**AlGa2N3 (Cm): adjusting strain along [100] under uniaxial stress to reach a prescribed minimum direct gap**

This search seeks the strain along [100] under uniaxial stress for which AlGa2N3 (Cm) has a minimum direct gap of 3.642 eV, with a tolerance of 0.010 eV. Each run is an HSE06@PBE calculation performed in GPAW. The crystal structures used in these calculations had previously been relaxed with PBEsol. Within this study, a crystal can be evaluated at -1.5, 0, +1.5 and +3 % only.

Starting at 0 %, one obtains 3.899 eV. As the result exceeds the target and its dependence on the setting is not yet known, a second point is taken at +1.5 %, which gives 3.775 eV. The last two results, joined by a straight line, point to about +3.1 %. Calculation at the nearest available setting, +3 %, returns 3.642 eV. With this result inside the tolerance, the search is complete after three runs.